**Crystals that contain silicon screened by band gap**

The aim was to find which of 11 crystals that contain silicon had a band gap of 0.4 eV, within 0.1 eV. The band gap was calculated for one candidate at a time with revTPSS in VASP 6.6.1. All crystal structures came from an earlier relaxation with LDA. The table below gives the known mean atomic mass of each candidate.

```
candidate         mean atomic mass (u)
HfTiSi2 (Pmc2_1)                 70.63
Zr3Si3N8 (R3)                    33.57
Zn3SiTe (Pmmm)                   70.36
SnSiO4 (C2)                      35.13
WSiO4 (Cmmm)                     45.99
SiGe9 (R3m)                      68.18
ZrVSiGe (Pmm2)                   60.72
SiSn (R-3m)                      73.40
Si3Ge3N8 (R3)                    29.59
Ge2SiN4 (Pm)                     32.77
Si3GeO8 (P3m1)                   23.74
```

Among crystals that contain silicon, a higher mean atomic mass mostly went with a smaller band gap in earlier results, and the search made use of this. The first calculation, for Zn3SiTe, gave a band gap of 0.0 eV. Since the value was too low, SiGe9 was calculated next, as its mean atomic mass of 68.18 u was lower. The result was 0.4 eV. The search ended here, since this crystal was the one being looked for.